Here we go through 10 crystals of space group P6_3mc, calculating the density of one at a time with optB88-vdW in SIESTA, until one reaches 3.39 g/cm³ within 0.10 g/cm³. The mean atomic mass is already known for every candidate and is listed below.

```
candidate	mean atomic mass (u)
SnS2	60.94
VAlO4	23.65
MoN	54.98
HfS2	80.87
AlGa2P3	43.23
ZrS2	51.78
ZnS	48.72
ZnIn2S4	60.47
Zn2CdO3	48.53
AlSbO4	35.46
```

For crystals of space group P6_3mc, earlier results suggest that the mean atomic mass and the density tend to rise together. That helps in choosing which candidate to try.

For Zn2CdO3, the first candidate, the density is 5.99 g/cm³.

The result is above the target. Next is VAlO4, with a lower mean atomic mass of 23.65 u, which gives 1.81 g/cm³.

From the last two results, a linear estimate suggests a mean atomic mass of about 33.05 u. We take AlSbO4, the nearest remaining crystal at 35.46 u, and get 2.37 g/cm³.

This is too low, so we go to a crystal with a higher mean atomic mass: AlGa2P3, whose mean atomic mass is 43.23 u. It gives 3.37 g/cm³.

The search ends here, since this crystal is the one sought.